Our question: among 12 crystals that contain silicon, which one has a transverse speed of sound of 2.85 km/s, to within 0.10 km/s? Each candidate is calculated separately with r2SCAN in VASP. Before we start, it helps to look at the volume per atom of each candidate, which is known from earlier calculations.

```
candidate	structure	volume per atom (Å³)
ZrSiSe4	I4_1/amd	25.0
Mg2SiGeAs4	I-4	24.0
Be2SiGeAsP3	P1	17.6
SiC	rock salt	8.2
PtSi	P4/nmm	14.5
Si3C	Imm2	14.8
ZrSiGeSnO8	I-4m2	11.3
Ba6SiGeO2	P4/mmm	30.9
FeSi	CsCl type	10.2
CdCuAgSiSe4	I-4	24.0
ZrTaSi2	P4/mmm	18.1
SiGe	Pmm2	21.4
```

Among crystals that contain silicon, earlier results show that the transverse speed of sound is mostly lower when the volume per atom is larger. This guides our choice of candidate. We start with Ba6SiGeO2. The calculation gives 2.33 km/s. The result is below the target. Following the rule of thumb, we move to a smaller volume per atom and choose ZrSiSe4 (25.0 Å³), which gives 2.67 km/s. From a linear estimate through the last two points, the target lay near a volume per atom of 21.9 Å³. The nearest candidate left was SiGe, with 21.4 Å³. Its result was 4.01 km/s. The result is above the target. Following the rule of thumb, we move to a larger volume per atom and choose Mg2SiGeAs4 (24.0 Å³), which gives 2.83 km/s. We are now close enough to the target of 2.85 km/s, and this crystal is the one we wanted.